### Biaxial strain in the (100) plane required for a given density in LaNiBN (P4/nmm)

At what biaxial strain in the (100) plane does the density of LaNiBN (P4/nmm) come to 6.95 g/cm³, within 0.02 g/cm³? Calculations with PBE in GPAW answer this. The runs are restricted to -1.5, 0, +1.5 and +3 %.

The first run, at +3 %, gives 6.85 g/cm³. With the current value too low, the search moves to +1.5 %, because stretching a crystal usually lowers its density. This setting gives 6.94 g/cm³. The target of 6.95 g/cm³ is thus met within the tolerance.